The target for WMo2 (CdI2 type) is a strain normal to the plane of 1.0 %, within 0.1 %. The setting to find is the biaxial strain in the (0001) plane, and r2SCAN calculations in VASP 6.6.1 are used for it. Calculations can be done at -1, -0.5, +0.5 and +1 % and at no other setting.

At +1 %, the result is -0.8 %. So far the result is too low. We know that a crystal that is stretched in a plane usually gets thinner across it. That points to +0.5 %, which gives -0.4 %. The linear estimate from the last two runs is about -1.25 %. The closest available setting is -1 %, and it gives 0.9 %. That matches 1.0 % within the tolerance, so no more runs are needed.